## Search for the biaxial strain in the (001) plane that gives Al5InWO12 (P1) the wanted volume per atom

For Al5InWO12 (P1), the biaxial strain in the (001) plane was sought at which the calculated volume per atom equals 9.92 Å³ within 0.01 Å³. All runs used PBE in VASP. At -0.5, 0, +0.5 and +1 %, and at no other setting, runs could be performed.

The search begins at +0.5 %, where the result is 9.99 Å³. So far the result is too high, and stretching a crystal usually gives it more volume. The search therefore moves to 0 %, where the value is 9.95 Å³. A straight line through the last two runs reaches the target at about -0.37 %. The nearest available setting is -0.5 %, which gives 9.92 Å³. With this value inside the tolerance, the search is complete.